Among 15 crystals of space group I4/mmm, a crystal with a maximum zone-centre phonon frequency without LO shift of 245.41 cm⁻¹ within 20.00 cm⁻¹ is sought. The maximum zone-centre phonon frequency without LO shift is obtained for one candidate after another from PBEsol calculations in the unnamed plane-wave code.

For each candidate, the mean nearest-neighbour distance is already known from previous calculations and is listed below.

```json
[
  {"candidate": "Ga3InN4", "mean nearest-neighbour distance (Å)": 2.11},
  {"candidate": "Ge2SnS3", "mean nearest-neighbour distance (Å)": 2.62},
  {"candidate": "RuMo2", "mean nearest-neighbour distance (Å)": 2.65},
  {"candidate": "TiIr3", "mean nearest-neighbour distance (Å)": 2.71},
  {"candidate": "ZrH2", "mean nearest-neighbour distance (Å)": 2.06},
  {"candidate": "NbMo2N3", "mean nearest-neighbour distance (Å)": 2.12},
  {"candidate": "V7Ru", "mean nearest-neighbour distance (Å)": 2.53},
  {"candidate": "FeCo4Ni4", "mean nearest-neighbour distance (Å)": 2.44},
  {"candidate": "Cu5BrCl4", "mean nearest-neighbour distance (Å)": 2.45},
  {"candidate": "Ti2AlAg", "mean nearest-neighbour distance (Å)": 2.78},
  {"candidate": "Li5BrCl4", "mean nearest-neighbour distance (Å)": 2.51},
  {"candidate": "ThGeTe", "mean nearest-neighbour distance (Å)": 3.06},
  {"candidate": "Mg3Zn2S5", "mean nearest-neighbour distance (Å)": 2.54},
  {"candidate": "V4W3", "mean nearest-neighbour distance (Å)": 2.62},
  {"candidate": "Nb4Sn3", "mean nearest-neighbour distance (Å)": 2.91}
]
```

Within crystals of space group I4/mmm, earlier results show a lower maximum zone-centre phonon frequency without LO shift for most of those with a larger mean nearest-neighbour distance. This serves as a guide in choosing among the candidates. The search begins with V4W3. Its maximum zone-centre phonon frequency without LO shift is calculated as 312.61 cm⁻¹. To lower the result, the next crystal has a larger mean nearest-neighbour distance: TiIr3, at 2.71 Å. Its calculation gives 242.83 cm⁻¹. This is the crystal that was sought, and the search ends.